The aim was to find the pressure at which the lattice parameter c of PdIrGe (P6_3/mmc) reached 5.509 Å, within 0.007 Å. Each run was a PBEsol calculation in VASP. Runs were possible only at 0, 4, 8 and 16 GPa.

A first run was made at 0 GPa, giving 5.549 Å. The value so far was too high. Since pressure usually shortens the lattice parameters, the next run used 8 GPa, which gave 5.478 Å. A linear estimate from the last two runs put the target at about 4.5 GPa, so the next run was at 4 GPa, the closest setting available. It gave 5.512 Å. Since this lay within the tolerance, the search was complete.